Sought: the share of Sn replaced by Si that brings the lattice parameter b of ZnSnP2 (I-42d) to 7.610 Å, within 0.020 Å. Each run uses r2SCAN in VASP. The choice is limited to 0, 25, 50, 75 and 100 %, since calculations are possible at these settings and at no others.

The first run, at 75 %, gives 7.700 Å. That lies above the target. To find the direction, a second run is made at 50 %, and it gives 7.792 Å. By a straight line through the last two runs, the target lies at about 99 %. Taking the nearest setting, 100 %, the result is 7.604 Å. Since the result is within the tolerance, the search ends.